For TaNb2VN4 (Pmm2), the biaxial strain in the (001) plane giving a maximum zone-centre phonon frequency without LO shift of 618.1 cm⁻¹ (within 2.0 cm⁻¹) is determined by PET-OMAD-S+D3(BJ) calculations in UPET. Runs can be made at 0, +1, +2 and +3 % and at no other settings.

A first run at 0 % gives 662.7 cm⁻¹.
With the value of the first run too high at the extreme setting, the search can proceed in one direction only. It continues with +1 %, giving 647.8 cm⁻¹.
A straight line through the last two runs reaches the target at about +3.0 %. The nearest available setting, +3 %, gives 618.5 cm⁻¹.
This is within tolerance of the target, 618.1 cm⁻¹, and the search ends after three runs.